At what biaxial strain in the (001) plane does the mean nearest-neighbour distance of K2NaMnF6 (I4/mmm) reach 2.1941 Å, within 0.0020 Å? Calculations with MACE-MPA-0 in MACE are used to answer this. Calculations are available only at -2.4, -1.2, 0, +1.2 and +2.4 %.

The search begins at -1.2 %, with a result of 2.1825 Å. So far the value is too low. The next setting, 0 %, is chosen on the side indicated by the fact that stretching a crystal usually moves its atoms apart, and it gives 2.1946 Å. This run is within the tolerance, and the search concludes after two runs. By interpolation, the setting for exactly 2.1941 Å is about -0.05 %.